### Search of crystals that contain nitrogen for a wanted elastic constant C44

The question is which of 11 crystals that contain nitrogen has an elastic constant C44 of 59.30 GPa, within 6.00 GPa. The elastic constant C44 is calculated with PET-MAD-S 1.6 in UPET, one candidate at a time.

Earlier calculations give the volume per atom of every candidate, listed below.

<table>
<tr><th>candidate</th><th>structure</th><th>volume per atom (Å³)</th></tr>
<tr><td>Ti4CN2</td><td>I-4m2</td><td>10.99</td></tr>
<tr><td>MgSn3C4N8</td><td>R-3m</td><td>14.82</td></tr>
<tr><td>Hf2SN2</td><td>P6_3/mmc</td><td>14.19</td></tr>
<tr><td>LaCuNCl</td><td>R3m</td><td>22.91</td></tr>
<tr><td>La3AlN</td><td>Pm-3m</td><td>26.07</td></tr>
<tr><td>Al2GaN3</td><td>P3m1</td><td>10.74</td></tr>
<tr><td>TaW2CN2</td><td>P-6m2</td><td>10.49</td></tr>
<tr><td>ZnHg2N2</td><td>I4/mmm</td><td>15.22</td></tr>
<tr><td>ZrTaNb4N6</td><td>P3m1</td><td>10.88</td></tr>
<tr><td>Sr6GeSN2</td><td>P4/mmm</td><td>26.45</td></tr>
<tr><td>Ge5SnN8</td><td>R-3m</td><td>10.46</td></tr>
</table>

Earlier results for crystals that contain nitrogen show that those with a larger volume per atom mostly have a lower elastic constant C44, which helps guide the choice. I began with Sr6GeSN2 and got an elastic constant C44 of 20.35 GPa. To bring the value up, LaCuNCl is next, as its volume per atom is smaller (22.91 Å³). The result is 3.52 GPa. Here LaCuNCl breaks the rule of thumb, moving away from the target, so more than volume per atom matters. Since the result is below the target, I picked ZnHg2N2, with a smaller volume per atom of 15.22 Å³, and got 18.10 GPa. Too low. Moving to a smaller volume per atom, the next candidate is ZrTaNb4N6 at 10.88 Å³, giving 171.20 GPa. The last two results, joined by a straight line, reach the target at a volume per atom of about 14.05 Å³. So next is Hf2SN2, with 14.19 Å³, giving 57.85 GPa. This crystal matches 59.30 GPa within tolerance, which ends the search.